The task is to find the strain along [0001] under uniaxial stress at which SiGe (wurtzite) has a band gap of 0.17 eV, to within 0.01 eV. The calculations use GFN1-xTB in tblite. The available settings are -3.6, -2.4, -1.2 and 0 %, and no others can be used for a run.

We start at 0 % and obtain 0.46 eV. With the first run at one end of the range giving too high a value, the search can only continue toward the other end. The next step is -2.4 %, which yields 0.32 eV. Right direction, not yet far enough. Going on to -3.6 % gives 0.17 eV. With 0.17 eV at -3.6 %, we are within range of 0.17 eV, and the search ends after three runs.

The table below lists every run described above, in the order in which it was made.

| strain (%) | band gap (eV) |
|---|---|
| 0 | 0.46 |
| -2.4 | 0.32 |
| -3.6 | 0.17 |